**The band gap of crystals of space group Pna2_1 and the closest match to a target**

Of 10 crystals of space group Pna2_1, one is sought whose band gap comes to 2.217 eV, within 0.200 eV. Each candidate is calculated in turn with PBE0@PBE in GPAW. All structures come from an earlier relaxation with PBEsol.

The mean atomic mass of each candidate is already known:

```
candidate,mean atomic mass (u)
MgGeP2,39.72
LiGaS2,35.20
ZnSiN2,30.37
MgSiN2,20.10
ZnSnN2,53.03
MgGeSb2,85.11
MgGeAs2,61.69
LiInS2,46.47
MgGeN2,31.24
ZnCl2,45.43
```

For crystals of space group Pna2_1, earlier results link a higher mean atomic mass to a smaller band gap in most cases. The choice of the next candidate follows this trend. For the first candidate, MgSiN2, the band gap comes out as 6.188 eV. This is too high, so the next candidate has a higher mean atomic mass: MgGeAs2, at 61.69 u. It gives 2.159 eV. The result lies within the tolerance, so this crystal is the one sought. The search took two runs.